Using SCAN in VASP, calculate the Fermi velocity of 8 crystals that contain arsenic one by one until one comes to 1.820 ×10⁵ m/s within 0.400 ×10⁵ m/s. All crystal structures had first been relaxed with PBEsol. Known mean atomic mass for all candidates:

<table>
<tr><th>candidate</th><th>mean atomic mass (u)</th></tr>
<tr><td>InTlAs2 (P4/mmm)</td><td>117</td></tr>
<tr><td>Fe2AsBr (R3m)</td><td>67</td></tr>
<tr><td>InAs (P4/mmm)</td><td>95</td></tr>
<tr><td>Fe2AsCl (R3m)</td><td>56</td></tr>
<tr><td>GaInSbAs (C2/m)</td><td>95</td></tr>
<tr><td>CrFeAsP (P3m1)</td><td>53</td></tr>
<tr><td>Fe2AsI (R3m)</td><td>78</td></tr>
<tr><td>WAs2 (I4/mmm)</td><td>111</td></tr>
</table>

Guide for the search: among crystals that contain arsenic, the mean atomic mass and the Fermi velocity have mostly risen together in earlier results, a higher mean atomic mass going with a higher Fermi velocity. For InTlAs2, taken first, the calculated Fermi velocity is 8.194 ×10⁵ m/s. That is above the target. Moved to a lower mean atomic mass with Fe2AsI, at 78 u. Result: 2.397 ×10⁵ m/s. From a linear estimate the target should lie at a mean atomic mass of about 74 u. The nearest candidate still untried is Fe2AsBr, at 67 u, which gives 1.834 ×10⁵ m/s. This meets the target. Crystal Fe2AsBr, result 1.834 ×10⁵ m/s, total three runs.